Here the task is to find the biaxial strain in the (001) plane that brings the volume per atom of BaSrTiSnO6 (F-43m) to 12.67 Å³, with a tolerance of 0.03 Å³. The runs are done with rigid-ion Morse in LAMMPS 22 Jul 2025. For this question I work with the settings -4.5, -3, -1.5 and 0 % only, because those are the ones at which a run can be done.

The first run, at 0 %, gives 13.08 Å³. The current result is too high. I use the fact that stretching a crystal usually gives it more volume, so −3 % is the natural next step. It gives 12.68 Å³. That is within the tolerance, so I stop here.